We want the biaxial strain in the (100) plane at which HfTi2NbN4 (P4mm) has a mean nearest-neighbour distance of 2.1243 Å, to within 0.0020 Å. The runs use PET-MAD-S 1.6 in UPET. The available settings are -1.5, -0.75, 0, +0.75 and +1.5 %. There are no runs at any other setting.

We start at 0 %. That gives 2.1157 Å.

We know that stretching a crystal usually moves its atoms apart. With the current value too low, that points to +1.5 %, and the run there gives 2.1319 Å.

A linear estimate from the last two runs gives about +0.80 %. The closest available setting is +0.75 %, and it gives 2.1242 Å.

This lies within the tolerance of the target, and the search is done.